### Matching a target maximum atomic spin moment among crystals that contain silicon

The question was which of 12 crystals that contain silicon had a maximum atomic spin moment of 3.92 μB, within 0.10 μB. The maximum atomic spin moment was calculated for one candidate at a time with PBE+U in VASP. The volume per atom of each candidate, known from earlier calculations, was as follows.

| candidate | structure | volume per atom (Å³) |
|---|---|---|
| MnNiSiO4 | Pnma | 11.1 |
| Gd3Si2BrO8 | Ima2 | 14.6 |
| LiMnSiO4 | P2_12_12_1 | 10.4 |
| Eu2LuRh2Si3 | Cmcm | 21.3 |
| Ca3MnSi2O8 | C2/c | 12.7 |
| Gd2MgSi2 | P4/mbm | 22.4 |
| MnCdSi2O6 | C2/c | 13.0 |
| Eu2AlSi6 | C2/m | 20.5 |
| NiAg2Si2O6 | Fdd2 | 13.9 |
| CsFeSiO4 | Pna2_1 | 18.2 |
| K3MnSi2O7 | P-1 | 14.3 |
| Li5FeSi2O8 | C2 | 10.8 |

Earlier results for crystals that contain silicon showed that those with a larger volume per atom mostly had a larger maximum atomic spin moment, and this guided the choice of candidates.

The first candidate was Li5FeSi2O8, whose maximum atomic spin moment came out as 4.24 μB. Since the value exceeded the target, the next candidate was LiMnSiO4, with a smaller volume per atom of 10.4 Å³. Its result was 3.90 μB. With this result the crystal sought was found, and no further candidates were calculated.